The question is which of 11 crystals that contain iridium has a phonon-limited resistivity at 300 K of 69.60 μΩ cm within 2.00 μΩ cm. To answer it, we calculate the phonon-limited resistivity at 300 K with r2SCAN in the unnamed code, taking the candidates one by one.

Each candidate's Drude plasma energy is already available from earlier calculations, and the table below sets these values out.

| candidate | Drude plasma energy (eV) |
|---|---|
| CuIr (P4/mmm) | 7.6 |
| AlGaIr2 (P4/mmm) | 4.6 |
| NiIrGe (P4/nmm) | 3.7 |
| PdIrO2 (R-3m) | 3.1 |
| RhIrWMo (Pmmm) | 7.1 |
| IrW (P4/mmm) | 7.4 |
| ZrIr3 (Cu3Au type) | 6.3 |
| PtIrWMo (Pmmm) | 6.2 |
| Al2RhIr (P4/mmm) | 4.5 |
| TiAlCuIr (F-43m) | 3.9 |
| Ir2W (Cmcm) | 4.4 |

Since earlier results for crystals that contain iridium mostly pair a higher Drude plasma energy with a lower phonon-limited resistivity at 300 K, we can use the Drude plasma energy to steer the search among these candidates.

Our first choice is AlGaIr2, for which we obtain 8.26 μΩ cm. Since the value is too low, the search turns to a lower Drude plasma energy, choosing NiIrGe (3.7 eV). It gives 68.37 μΩ cm. That falls within the tolerance, so the search ends here with this crystal after two runs.